**Finding the share of Br replaced by Cl at which CsPbBr3 (cubic perovskite) reaches a target volume per atom**

At what share of Br replaced by Cl is the volume per atom of CsPbBr3 (cubic perovskite) equal to 36.6 Å³, within 0.3 Å³? We answer with r2SCAN runs in VASP. Runs are possible only at 0, 16.7, 50, 83.3 and 100 %.

The first run, at 83.3 %, gives 37.3 Å³. One run above the target fixes no direction, so a second is made at 16.7 %, giving 40.9 Å³. A linear estimate gives about 96 %. The nearest setting that can be run is 100 %. It gives 36.4 Å³. This is within the tolerance, and the search stops here, after three runs.